We looked for the biaxial strain in the (0001) plane at which Ni3Se2 (R32) has a mean nearest-neighbour distance of 2.318 Å, to within 0.002 Å, using PBEsol in VASP. Only the settings -1.5, -1, -0.5 and 0 % were available for the runs.

The search began at 0 %. The result was 2.339 Å. Because stretching a crystal usually moves its atoms apart and the last result was too high, the next setting followed directly: -0.5 %. Its run gave 2.328 Å. From a linear estimate through the last two runs, the target lay at about -0.95 %. We ran the nearest available setting, -1 %, and got 2.318 Å. That result met the target of 2.318 Å, and no further runs were made.